For Si3Sn (P3), we search for the share of Sn replaced by C that gives a mean nearest-neighbour distance of 2.01 Å, with a tolerance of 0.02 Å. The calculations use PBE in Quantum ESPRESSO 7.5. Runs can only be done at the following settings: 0, 33.3, 66.7 and 100 %.

The first setting is 100 %, which gives 1.94 Å.

The first run, at the outermost setting, gave a value that is too low. With that, the search can only move in one direction. Next comes 66.7 %, with a result of 2.02 Å. With 2.02 Å at 66.7 %, we are within tolerance, so the search ends here after two runs.